Nb2CrWN4 (Amm2): biaxial strain in the (001) plane required for a target strain normal to the plane

Calculations with PET-OMat-S in UPET 0.3.1 serve to find the biaxial strain in the (001) plane at which the strain normal to the plane of Nb2CrWN4 (Amm2) equals -1.179 % within 0.100 %. No settings other than -2, -1, +1 and +2 % were accessible to the calculations.

A first calculation at -1 % gives 0.633 %.

The result is too high, and because a crystal that is stretched in a plane usually gets thinner across it, the search moves to +2 %, where the value is -1.138 %.

This falls within the tolerance, which concludes the search.